Elastic constant C12 across crystals that contain indium: searching for a target value

The question is which of 11 crystals that contain indium has an elastic constant C12 of 22 GPa, within 4 GPa. The elastic constant C12 is calculated with PET-OMat-S in UPET 0.3.1, one candidate at a time. Here are the volumes per atom of the candidates, taken from calculations done before:

| candidate | structure | volume per atom (Å³) |
|---|---|---|
| In3Ni2Au3Pd4 | P3m1 | 16.621 |
| In3AsP2 | P-4m2 | 27.482 |
| LiY2ZnIn2 | P-6m2 | 23.333 |
| InBSbAs | R3m | 22.051 |
| InNi3Bi | P-6m2 | 16.698 |
| Sc4InN5 | I4/m | 11.828 |
| Mn6InSn | P-6m2 | 14.088 |
| GaIn4As3N2 | R3m | 22.938 |
| In3NiPd | P3m1 | 19.494 |
| Cr4GaInC2 | P-6m2 | 11.990 |
| InCo6BiN2 | P4/mmm | 11.938 |

Earlier results for crystals that contain indium show that those with a larger volume per atom mostly have a lower elastic constant C12. That is a useful guide when choosing the next candidate.

I started with In3NiPd, which gives 67 GPa. We are above the target, so I chose In3AsP2, which has a larger volume per atom (27.482 Å³). The calculation gives 22 GPa. So this crystal is the one, found after two runs.